Target: a lattice parameter a of 8.079 Å for GaInTe2 (I4/mcm), within 0.020 Å. Setting to vary: pressure. Each value is calculated with MACE-MPA-0 in MACE. Only 0, 1, 2 and 4 GPa can be used as settings.

The first run is at 0 GPa. It gives 8.533 Å. We try 1 GPa next, because the value is too high and pressure usually shortens the lattice parameters. The run gives 8.393 Å. The last two runs define a straight line. It meets the target at roughly 3.2 GPa. At 4 GPa, the nearest setting, we get 8.072 Å. This meets the target of 8.079 Å. The search took three runs.